At which biaxial strain in the (0001) plane does the band gap of ScAlIn2O6 (R3) reach 3.16 eV, within 0.02 eV? We answer this with vdW-DF2 calculations in SIESTA. These calculations start from structures relaxed with PBEsol. The calculations can be set up for the following settings and no others: -2.4, -1.2, 0, +1.2 and +2.4 %.

The search begins at 0 %, with a result of 3.02 eV.

The result falls short of the target. A second run at +1.2 % is needed to see the trend, and it yields 2.87 eV.

Fitting a straight line to the last two results puts the target near −1.1 %. The run at −1.2 %, the nearest setting, gives 3.12 eV.

The last step went the right way but not far enough. The next run, at −2.4 %, gives 3.16 eV.

This meets the target of 3.16 eV within the tolerance, and the search stops.